# ScAl3O6 (Cm): share of Al replaced by In needed for a chosen lattice parameter b

For ScAl3O6 (Cm), the share of Al replaced by In is varied until the lattice parameter b is 3.26 Å within 0.02 Å. Each run is an SCAN calculation in VASP 6.6.1. Calculations are available at 0, 33.3, 66.7 and 100 % and at no other settings.

First run at 33.3 % gives 3.06 Å.
Too low, with no direction known from one run. Second run at 0 %: 2.92 Å.
The last two runs give a linear estimate of about 81 %. Nearest available: 66.7 %, with 3.15 Å.
A linear estimate from the last two runs points to about 99 %. The closest available setting, 100 %, gives 3.26 Å.
The search ends with this run, as the result lies within the tolerance.